Biaxial strain in the (001) plane and the minimum optical phonon frequency of KNiF3 (cubic perovskite)

Target: a minimum optical phonon frequency of 127.41 cm⁻¹ ± 0.50 cm⁻¹ for KNiF3 (cubic perovskite), by adjusting the biaxial strain in the (001) plane. Calculations: MACE-MPA-0, MACE. Only the settings -0.75, 0, +0.75 and +1.5 % are available for runs.

Starting at 0 %, the result is 130.88 cm⁻¹. The value is too high. With a single point the direction is unclear, so we try -0.75 %, which gives 133.59 cm⁻¹. The last two runs, joined by a straight line, point to about +0.96 %. The closest setting we can use is +0.75 %, giving 127.10 cm⁻¹. This is within the tolerance, so the search ends.